Goal: find which of 8 crystals that contain indium has an effective electron mass of 0.354 mₑ, within 0.004 mₑ. We calculate the effective electron mass one candidate at a time with RPBE in GPAW.

Earlier calculations give the minimum direct gap for all candidates, collected in this table.

```
candidate           minimum direct gap (eV)
Al2InSbP2 (I-4m2)                      0.90
ScInN2 (P3m1)                          1.36
AlInP2 (P-4m2)                         1.55
YInN2 (R-3m)                           1.65
AlGaIn2O6 (P-6m2)                      1.78
YInN2 (P3m1)                           0.81
Al5InP6 (P3m1)                         1.99
Al2InSbAs2 (I-4m2)                     0.52
```

Earlier work on crystals that contain indium suggests a rule of thumb: where the minimum direct gap is larger, the effective electron mass is mostly larger too. We follow it here.

Run 1 is ScInN2, and the effective electron mass comes out as 0.202 mₑ.

That falls short. Trying a larger minimum direct gap with AlGaIn2O6 (1.78 eV) gives 0.217 mₑ.

Too low, so we chose Al5InP6, with a larger minimum direct gap of 1.99 eV. It gives 0.355 mₑ.

That settles it: this is the crystal we were looking for.